## Tuning the volume per atom of Al2HgTe4 (I-4) by varying the share of Al replaced by In

Search over share of Al replaced by In for Al2HgTe4 (I-4), target volume per atom 33.99 Å³ within 0.10 Å³, using PBEsol in VASP. Runs are possible only at 0, 25, 50, 75 and 100 %.

First run at 0 %: 31.69 Å³. Since the first run already sat at an end of the range and came out too low, the search can only move the other way. 25 % gives 32.56 Å³. A straight line through the last two results points to about 66 %. 75 % is the nearest setting and gives 33.95 Å³. This is within tolerance, and the search ends after three runs.